### Adjusting the biaxial strain in the (001) plane to reach a set strain normal to the plane in NbAlPb2O6 (Pmm2)

Using PET-MAD-S 1.6 in UPET, we determined the biaxial strain in the (001) plane required for the strain normal to the plane of NbAlPb2O6 (Pmm2) to equal 1.04 % within 0.20 %. Runs are available at -1.5, -0.75, +0.75 and +1.5 % and at no other settings.

The first calculation, at +0.75 %, gave -0.82 %. The value obtained so far was too low. Since a crystal that is stretched in a plane usually gets thinner across it, the next run used -1.5 %, which gave 2.68 %. From a linear estimate through the last two runs, the target should be reached at roughly -0.45 %. At -0.75 %, the closest accessible setting, the value was 1.06 %. With this value inside the tolerance, the search was concluded.

The runs set out above are listed again below, in the order in which they were completed.

```
strain (%)	normal strain (%)
0.75	-0.82
-1.5	2.68
-0.75	1.06
```